**Which of the crystals of the Cu3Au type that contain copper has the target minimum optical phonon frequency?**

We look for a crystal with a minimum optical phonon frequency of 179.7 cm⁻¹, give or take 3.0 cm⁻¹, among 10 crystals of the Cu3Au type that contain copper. The minimum optical phonon frequency is computed for one candidate after another, with PBEsol in the unnamed code. Below is the mean nearest-neighbour distance of each candidate, as found in earlier calculations.

```
candidate  mean nearest-neighbour distance (Å)
CuAg3                                   2.7926
Cu3Pd                                   2.5837
InCu3                                   2.6801
CoCu3                                   2.5052
TiCu3                                   2.6282
Cu3Au                                   2.6247
Li3Cu                                   2.7513
Cu3Pt                                   2.5927
Ni3Cu                                   2.4643
FeCu3                                   2.5311
```

For crystals of the Cu3Au type that contain copper, earlier calculations suggest that the mean nearest-neighbour distance and the minimum optical phonon frequency tend to move in opposite directions: a larger mean nearest-neighbour distance mostly means a lower minimum optical phonon frequency. That guides which candidate to try. To start, we calculate Cu3Pd and get 152.6 cm⁻¹. Below the target. CoCu3 has a smaller mean nearest-neighbour distance, 2.5052 Å, and gives 178.7 cm⁻¹. That fits the target of 179.7 cm⁻¹, so this crystal is the answer.